Which of 13 crystals of two elements has a mean nearest-neighbour distance of 2.8678 Å, within 0.0400 Å? The mean nearest-neighbour distance is calculated with PET-OMat-S+D3(BJ) in UPET, one candidate at a time. Known values of the mean atomic mass for the candidates are as follows.

| candidate | mean atomic mass (u) |
|---|---|
| Bi2Te3 (C2/m) | 160 |
| Sc2O3 (R-3c) | 28 |
| YP5 (P2_1/m) | 41 |
| GaS (R3m) | 51 |
| NaCl (NiAs type) | 29 |
| Al2Ru (Fddd) | 52 |
| BiTe (P-3m1) | 168 |
| Al2O3 (Pna2_1) | 20 |
| KH (rock salt) | 20 |
| BaSe3 (P4/mbm) | 94 |
| HgO (C2/c) | 108 |
| ZnS (rock salt) | 49 |
| InTe (C2/m) | 121 |

Among crystals of two elements, a higher mean atomic mass has in earlier results mostly gone with a larger mean nearest-neighbour distance. The search makes use of this.

The first candidate is YP5, whose mean nearest-neighbour distance comes out as 2.2898 Å. This is too low, so a crystal with a higher mean atomic mass is taken next: HgO, whose mean atomic mass is 108 u. It gives 2.0689 Å. Contrary to expectation, the result for HgO moved away from the target. This shows that the mean atomic mass alone is not decisive. The search proceeds. Since the result is too low, BiTe is chosen next for its higher mean atomic mass of 168 u. The result is 3.0948 Å. The last two results, joined by a straight line, point to a mean atomic mass near 155 u. The closest remaining candidate, Bi2Te3 (160 u), gives 3.1021 Å. Against the rule of thumb, Bi2Te3 lies further from the target. Other factors besides the mean atomic mass evidently play a part, and the search goes on. As the value is above the target, InTe is tried next, having a lower mean atomic mass (121 u). It yields 2.8731 Å. The crystal therefore meets the requirement, and the search stops after five runs.